Among 10 crystals that contain silicon, the workflow searches for one with a band gap of 1.914 eV within 0.200 eV. The band gap is obtained from HSE06@PBE calculations in GPAW, one candidate at a time. The crystal structures used here were relaxed beforehand with PBEsol. For all candidates, the mean atomic mass is available before the search begins. The values are as follows.

| candidate | mean atomic mass (u) |
|---|---|
| ZrSiO4 (Pmc2_1) | 30.6 |
| SiSe2 (P3_121) | 62.0 |
| Si3Ge2C3 (Fmm2) | 33.2 |
| HfSiO4 (C2/c) | 45.1 |
| SiS2 (P6_222) | 30.7 |
| Cs2SiAs2 (Ibam) | 88.7 |
| BeSiAs2 (I-42d) | 46.7 |
| Mg2Si2AsP3 (C2) | 34.1 |
| La3SiI5 (P-1) | 119.9 |
| BaGa2Si2O8 (P-3) | 35.5 |

For crystals that contain silicon, earlier results indicate that the band gap is mostly smaller where the mean atomic mass is higher. The search uses this to decide which candidate to try. Starting with La3SiI5, the calculated band gap is 0.777 eV. The result is below the target. The search therefore moves to a crystal with a lower mean atomic mass, Cs2SiAs2 (88.7 u), which gives 1.786 eV. That meets the target of 1.914 eV within the tolerance, and the search stops after two runs.